# Selection of a crystal by surface energy from films that contain zirconium

Which of 13 films that contain zirconium has a surface energy of 1.52 J/m², within 0.06 J/m²? We calculated the surface energy with r2SCAN+rVV10 in the unnamed plane-wave code, one candidate at a time.

As a starting point, the table below lists the mean nearest-neighbour distance of each candidate as obtained in earlier calculations.

```
candidate         crystal structure    film  mean nearest-neighbour distance (Å)
ZrO2(100)                    Pca2_1  13.3 Å                                 2.02
Zr2TaSiC4(11-20)               P3m1   8.5 Å                                 2.00
ZrAg(001)                    P4/nmm  13.1 Å                                 2.88
ZrNi2Si2(100)                I4/mmm   9.3 Å                                 2.34
ZrRuP(001)                     Pnma  14.6 Å                                 2.49
ZrGe2O6(10-11)                P-31m  12.4 Å                                 1.87
ZrTi3O8(100)                   Cmmm   9.9 Å                                 1.89
ZrTi5N6(100)                   C2/m  12.8 Å                                 2.09
ZrFe6Ge4(0001)                 R-3m  13.1 Å                                 2.54
ZrTiO4(100)                    Pmma   5.8 Å                                 1.92
ZrZnN2(11-20)                  P3m1   4.9 Å                                 1.93
ZrSiO4(101)                  I4_1/a  12.9 Å                                 1.72
ZrHfTiN3(010)                  Imm2   9.0 Å                                 2.14
```

The choice of candidates was guided by earlier results for films that contain zirconium, in which a larger mean nearest-neighbour distance mostly goes with a higher surface energy.

1. The search started with ZrAg(001), whose surface energy comes out as 2.68 J/m².
2. Since the result is too high, ZrHfTiN3(010), whose mean nearest-neighbour distance is smaller at 2.14 Å, was calculated next, giving 1.86 J/m².
3. Linear estimation from the two most recent results points to a mean nearest-neighbour distance of about 1.83 Å. Among the remaining crystals, ZrGe2O6(10-11), with 1.87 Å, is closest and gave 1.48 J/m².

This crystal thus satisfies the target of 1.52 J/m² within the tolerance and is the one sought.